**Dependence of the density of states near the Fermi level of In4Ni6AgPd (Pmm2) on share of Ni replaced by Co**

The aim is to find the share of Ni replaced by Co at which In4Ni6AgPd (Pmm2) has a density of states near the Fermi level of 1.19 states/eV per atom within 0.01 states/eV per atom, using LDA calculations in SIESTA. Crystal structures were taken from earlier PBE relaxations. Runs are available only at 0, 16.7, 50, 83.3 and 100 %.

A first calculation at 50 % yields 1.04 states/eV per atom.

The value falls short of the target. With a single point the direction is unknown, so the next run is at 0 %, giving 0.76 states/eV per atom.

A straight line through the last two runs reaches the target at about 77 %. The nearest available setting, 83.3 %, gives 1.19 states/eV per atom.

This is within the tolerance, and the search ends.